I now ask what pressure brings the mean nearest-neighbour distance of MgSn5O6 (Cm) to 2.0857 Å, allowing a tolerance of 0.0020 Å. To find out, I carried out a series of MACE-MPA-0+D3(BJ) calculations in MACE. Calculations are available only at the following settings: 0, 5, 10 and 20 GPa.

I started the search at 0 GPa, where the value comes out as 2.1330 Å. The search has so far produced a value that is too high. As pressure usually brings the atoms closer together, the setting to try next is 5 GPa. Its result is 2.1145 Å.

A linear estimate from the last two results places the target near 12.8 GPa. I therefore ran at 10 GPa, the closest setting available, which gives 2.1016 Å. The straight line through the previous two results meets the target near 16.2 GPa. I chose 20 GPa as the closest setting and obtained 2.0855 Å. That is close enough to 2.0857 Å, and the search is complete.